LuYSi2O7 (C2): solving for the share of O replaced by N at a given distance to the site's neighbours

Find the share of O replaced by N for which the distance to the site's neighbours of LuYSi2O7 (C2) is 1.707 Å, to within 0.001 Å. The distance to the site's neighbours comes from PET-OMat-S calculations in UPET 0.3.1. The available settings are 0, 4.76, 7.14 and 14.29 %. There are no runs at any other setting.

The first calculation, at 0 %, yields 1.645 Å.

We started at one end of the settings and landed too low. So the search continues on the only side left, with 4.76 %, giving 1.701 Å.

That moved toward the target without reaching it. The next run, further on at 7.14 %, gives 1.704 Å.

Same direction, one step further: 14.29 %, with 1.707 Å.

That meets the target of 1.707 Å within the tolerance, which ends the search.